## Setting the strain along [100] under uniaxial stress to obtain a target volume per atom for Ba2TiSnO6 (P4/mmm)

Our question concerns Ba2TiSnO6 (P4/mmm): what strain along [100] under uniaxial stress brings its volume per atom to 13.880 Å³, give or take 0.005 Å³? To find out, we run PET-OMat-S calculations in UPET. The set of possible settings is fixed: runs can be made at -0.5, 0, +0.5 and +1 %, but not at any other value.

A first run at +0.5 % gives a value of 13.949 Å³.
Our current result is too high, and we know that stretching a crystal usually gives it more volume. This tells us which side of the range to search, and the next run, with 0 %, gives 13.914 Å³.
The linear estimate based on the last two runs is about -0.49 %. Since -0.5 % is the nearest setting we have, we run there and find 13.881 Å³.
The result is within the accepted tolerance, so we can stop.

For reference, all of these runs are collected in the following table in the order they were made.

\begin{tabular}{lr}
\hline
strain (\%) & volume per atom (Å³) \\
\hline
0.5 & 13.949 \\
0 & 13.914 \\
-0.5 & 13.881 \\
\hline
\end{tabular}